**Determination of the biaxial strain in the (001) plane that yields a target density in AlGa2In3P6 (Cm)**

Using VASP at the LDA level, we search for the biaxial strain in the (001) plane at which the density of AlGa2In3P6 (Cm) equals 4.241 g/cm³ within 0.005 g/cm³. Runs could be performed exclusively at 0, +0.75, +1.5 and +2.25 %, and no intermediate settings were considered.

A first calculation is made at 0 %, giving 4.336 g/cm³. The current value is too high. As stretching a crystal usually lowers its density, the appropriate next setting is +0.75 %, for which the calculation returned 4.303 g/cm³. A linear estimate from the last two runs gives about +2.16 %. The nearest setting that can be used is +2.25 %, yielding 4.240 g/cm³. With this result inside the tolerance, the search is complete after three runs in total.